## Searching among films with (0001) faces for a crystal with a chosen surface energy

Target for this search: a surface energy of 2.7 J/m², within 0.1 J/m², among 13 films with (0001) faces. Candidates are calculated in turn with EAM in LAMMPS 22 Jul 2025.

Listed here is mean nearest-neighbour distance for the candidates, as found in earlier calculations.

| candidate | crystal structure | film | mean nearest-neighbour distance (Å) |
|---|---|---|---|
| Zr2Ta3(0001) | R-3m | 4.9 Å | 2.7771 |
| ReW3(0001) | R-3m | 4.5 Å | 2.6305 |
| Ag2Au(0001) | CdI2 type | 14.5 Å | 2.8534 |
| Ag2Au7(0001) | P-31m | 14.2 Å | 2.8183 |
| ReW4(0001) | R-3m | 13.6 Å | 2.6751 |
| Al(0001) | hcp | 4.7 Å | 2.8180 |
| Co(0001) | P6_3/mmc | 10.1 Å | 2.4742 |
| TaW3(0001) | R-3m | 3.7 Å | 2.5983 |
| Au(0001) | hcp | 4.8 Å | 2.7243 |
| NiPt2(0001) | CdI2 type | 19.4 Å | 2.5626 |
| Co3W(0001) | P6_3/mmc | 8.2 Å | 2.4678 |
| W2Mo5(0001) | R-3m | 12.7 Å | 2.6825 |
| Ag3Au(0001) | P6_3/mmc | 9.6 Å | 2.8219 |

Guiding the choice is a rule from earlier results for films with (0001) faces: as mean nearest-neighbour distance rises, surface energy mostly falls.

The first candidate is Al(0001), with a surface energy of 0.8 J/m². The value lies below the target. A candidate with a smaller mean nearest-neighbour distance is needed. TaW3(0001), at 2.5983 Å, gives 3.1 J/m². From the last two results, a straight line points to a mean nearest-neighbour distance of about 2.6365 Å. Closest to that is ReW3(0001), with 2.6305 Å, which gives 3.1 J/m². Too high. Next is W2Mo5(0001), whose mean nearest-neighbour distance of 2.6825 Å is larger, with a result of 2.7 J/m². Being within the tolerance, this crystal concludes the search.